## Search over biaxial strain in the (010) plane for a target volume per atom in RuWO4 (Cmmm)

This section follows a search for the biaxial strain in the (010) plane that brings the volume per atom of RuWO4 (Cmmm) to 10.538 Å³, with a tolerance of 0.030 Å³, based on PBEsol runs in GPAW. Runs are available at -2, -1, 0, +1 and +2 % and at no other settings, which means the setting in question can only be one of these.

The search begins at 0 %, where the result is 10.690 Å³. It is known that stretching a crystal usually gives it more volume. With the current value too high, this pointed the search toward -2 %, and the run there gave 10.346 Å³.

Drawing a straight line through the two most recent points puts the target at roughly -0.9 %, and the run at -1 %, the nearest available setting, yields 10.518 Å³. This satisfies the tolerance, and the search is complete.